Matching a target band gap within a set of crystals that contain indium

12 crystals that contain indium are candidates. Goal: band gap 0.349 eV within 0.050 eV. The band gap of each is computed in turn with WC in FLEUR. The calculations use structures relaxed earlier with HSE06.

Candidates, with mean atomic mass as already known:

```
candidate	structure	mean atomic mass (u)
CuInS2	I-42d	60.62
GaInCu2S4	I-4	54.98
YScAlInN4	P2/m	41.46
ScInS2	P6_3/mmc	55.97
YSc2InN4	P2/m	43.71
ScAlIn2N4	Cmmm	44.70
GaInAsP	Pmm2	72.61
InAgO2	R-3m	63.67
YAlIn2N4	Cmmm	50.19
YInO3	R3c	50.34
AlGaIn2N4	Cmmm	47.80
InBN2	R3m	38.41
```

Among crystals that contain indium, a higher mean atomic mass mostly goes with a smaller band gap, according to earlier results. The search uses this.

The search begins with YInO3, which gives 2.669 eV. A candidate with a higher mean atomic mass should bring the value down. The next one is GaInAsP, whose mean atomic mass is 72.61 u, and it gives 0.183 eV. That is too low. Next comes a crystal with a lower mean atomic mass: InAgO2, at 63.67 u. It gives 0.261 eV. Linear estimate: target at mean atomic mass ≈ 53.58 u. The closest remaining candidate, GaInCu2S4 at 54.98 u, gives 0.354 eV. This is the crystal that was sought. The search ends.